### Matching a required band gap within a set of crystals of space group R32 that contain oxygen

Aim: among 11 crystals of space group R32 that contain oxygen, find one with a band gap of 2.10 eV (tolerance 0.20 eV). Each candidate is calculated in turn with r2SCAN, using VASP.

Formation energy for each candidate, from earlier calculations:

```
candidate   formation energy (eV/atom)
LaTi2BiO6                        -2.89
RbBe2BO3F2                       -3.07
La2ZrPbO6                        -2.93
AlInO3                           -2.52
Sc2PbB2O7                        -2.81
ZnSnO3                           -1.75
SrTiAl2O6                        -3.12
LaYGa2O6                         -2.99
LuYO3                            -3.87
Ag3BO3                           -0.99
Sc2TiPbO6                        -2.95
```

Within crystals of space group R32 that contain oxygen, earlier results suggest that a higher formation energy mostly means a smaller band gap. Candidates picked with that in mind. Began with LuYO3 and got 4.85 eV. That is above the target. Moved to a higher formation energy with LaTi2BiO6, at -2.89 eV/atom. Result: 0.00 eV. Linear estimate from the last two results: target near a formation energy of -3.31 eV/atom. Closest remaining candidate is SrTiAl2O6 (-3.12 eV/atom). Result: 2.14 eV. This is the crystal sought (target 2.10 eV). Search stopped after three runs.